At which biaxial strain in the (001) plane does the minimum direct gap of Al3In2As4P (Imm2) reach 2.084 eV, within 0.010 eV? This question is answered by calculations with G0W0@HSE06 in VASP 6.6.1. Structural relaxation was carried out beforehand, with PBEsol. Runs are available at 0, +1, +2 and +3 % and at no other settings.

The first run, at 0 %, gives 2.114 eV. An initial value above the target, obtained at the limit of the range, left settings on only one side to try. Next was +2 %: 1.974 eV. As the target lies between the values found at 0 % and +2 %, the next calculation uses +1 %. It gives 2.079 eV. At +1 % the value of 2.079 eV is close enough to the target, and the search is complete.